Question: which of these 10 crystals of three elements reaches a maximum zone-centre phonon frequency without LO shift of 803.45 cm⁻¹, within 20.00 cm⁻¹? We answer it with SevenNet-l3i5 in SevenNet, one candidate per run. Earlier calculations provide one more number per candidate, the volume per atom. See the table.

```
candidate         volume per atom (Å³)
NbVMo (I4mm)                     15.69
NiPdSn2 (Pmc2_1)                 18.46
GeSn2C (R3m)                     20.47
Ce2TiO6 (P-3m1)                  12.22
Si5SnC6 (P31m)                   11.24
Ga2Ge2O7 (C2/c)                  12.56
Mg3ZnF8 (Cmmm)                   11.53
Al3GaS6 (R-3)                    18.47
YInP2 (P4/mmm)                   22.17
CdSn2S3 (P-3m1)                  23.56
```

Earlier results for crystals of three elements show a pattern. Those with a larger volume per atom mostly have a lower maximum zone-centre phonon frequency without LO shift. This guides our choice. The first candidate is NiPdSn2. The calculation gives 201.36 cm⁻¹. The result is too low. Next comes a crystal with a smaller volume per atom. We take Si5SnC6 (11.24 Å³) and get 791.22 cm⁻¹. This matches the target of 803.45 cm⁻¹. The search ends here.